To find which of 11 crystals of four elements reached a formation energy of −3.452 eV/atom, within 0.100 eV/atom, candidates were calculated singly with r2SCAN+D3(BJ)-ATM in the unnamed plane-wave code. Earlier calculations had already given the volume per atom of each candidate, as listed below.

\begin{tabular}{lrr}
\hline
candidate & structure & volume per atom (Å³) \\
\hline
Nb2PdSe2S4 & C2/m & 20.408 \\
HfTiCN & P3m1 & 11.299 \\
La2YAl3O9 & P-3m1 & 10.507 \\
ScAlIn2N4 & C2 & 11.240 \\
CdSnAsP & R3m & 26.797 \\
AlIn5Sb4As2 & Cm & 31.409 \\
MgZn3Cd2O6 & P31m & 13.072 \\
ScHfTaO6 & P4\_2nm & 12.023 \\
Li2TaNbO6 & R-3 & 10.505 \\
LaAl2BiO6 & R32 & 10.765 \\
ZrTi2Ta2Si5 & R3m & 17.062 \\
\hline
\end{tabular}

For crystals of four elements, earlier results suggested that a larger volume per atom usually meant a higher formation energy, so the search followed that lead. The first candidate was La2YAl3O9, with a formation energy of −3.627 eV/atom. With the result too low, the next pick was HfTiCN, whose volume per atom was larger at 11.299 Å³. It gave −0.928 eV/atom. Too high, and the search moved to a smaller volume per atom, choosing LaAl2BiO6 (10.765 Å³), which gave −2.972 eV/atom. That was where the search stopped. Both the earlier results and the guiding rule pointed to a volume per atom between 10.507 Å³ and 10.765 Å³, but none of the remaining candidates sat in that window. La2YAl3O9 had come closest, at −3.627 eV/atom.